# Search among crystals with the Heusler structure for a given elastic constant C12

Among 15 crystals with the Heusler structure, which one reaches an elastic constant C12 of 28.63 GPa within 6.00 GPa? PET-OMat-S calculations in UPET test one candidate at a time.

From earlier calculations, the candidates have the following values of mean nearest-neighbour distance:

```
candidate  mean nearest-neighbour distance (Å)
In2CoCu                                  2.754
LiPd2Sb                                  2.760
ScInCu2                                  2.775
TiNi2Cu                                  2.509
LiNi2Ge                                  2.454
Al2CoCu                                  2.525
Sr2SmIn                                  3.649
LiIn2Ru                                  2.826
Mn2ReSn                                  2.632
LiAl2Ir                                  2.614
LiIn2Pd                                  2.867
GaCoW2                                   2.649
Ga2CoCu                                  2.552
FeCo2Sn                                  2.593
AlGaRu2                                  2.612
```

The search is guided by a trend seen in earlier results for crystals with the Heusler structure: where the mean nearest-neighbour distance is larger, the elastic constant C12 is mostly lower.

First comes AlGaRu2. Its elastic constant C12 is 154.09 GPa.

The value is too high. With a larger mean nearest-neighbour distance of 2.826 Å, LiIn2Ru is next and gives 79.23 GPa.

The last two results, joined by a straight line, call for a mean nearest-neighbour distance near 2.971 Å. Among those left, LiIn2Pd (2.867 Å) is closest. It gives 60.39 GPa.

To lower the result, a crystal with a larger mean nearest-neighbour distance is taken: Sr2SmIn (3.649 Å). Its result is 24.69 GPa.

The result lies within the tolerance, so this crystal is the one sought. The search took four runs.